## A target band gap among crystals of three elements

Among 12 crystals of three elements, I looked for one with a band gap of 5.556 eV, give or take 0.200 eV. Each candidate was calculated separately with PW91 in VASP.

For each candidate, the mean atomic mass is already available:

| candidate | structure | mean atomic mass (u) |
|---|---|---|
| MgGeN2 | R-3m | 31.2 |
| TaSbO5 | Pm | 54.7 |
| CdPbSe2 | P4/mmm | 119.4 |
| NbAl2Ru3 | P-3m1 | 75.0 |
| MgSiO3 | R-3 | 20.1 |
| InAlN2 | R-3m | 42.5 |
| CaMgF4 | P4/mmm | 23.4 |
| SiGeSn2 | C2/m | 84.5 |
| SrTiO3 | cubic perovskite | 36.7 |
| CaMg3F8 | Pm-3m | 22.1 |
| Li5BrCl4 | I4/mmm | 25.6 |
| GaInBi2 | P4/mmm | 150.6 |

For crystals of three elements, earlier results suggest that those with a higher mean atomic mass mostly have a smaller band gap. That helps narrow down which candidate to try. The first candidate is InAlN2, and its band gap comes out at 1.713 eV. The value falls short, so the search moves to a lower mean atomic mass. MgSiO3, with 20.1 u, comes out at 5.872 eV. The linear estimate from the last two results is a mean atomic mass of about 21.8 u. CaMg3F8 comes closest among those left, with 22.1 u, and gives 6.188 eV. CaMg3F8 went in the opposite direction to what the mean atomic mass suggested, so the mean atomic mass is only a rough guide. Since the result is above the target, I picked a crystal with a higher mean atomic mass, MgGeN2 with 31.2 u, and got 2.250 eV. From the last two results, a linear estimate gives a mean atomic mass of about 23.6 u. Of the remaining crystals, CaMgF4 is nearest with 23.4 u. Its result is 6.248 eV. Too high. Moving to a higher mean atomic mass, the next candidate is Li5BrCl4 (25.6 u), which gives 5.647 eV. This one meets the target of 5.556 eV, so the search ends here after six runs.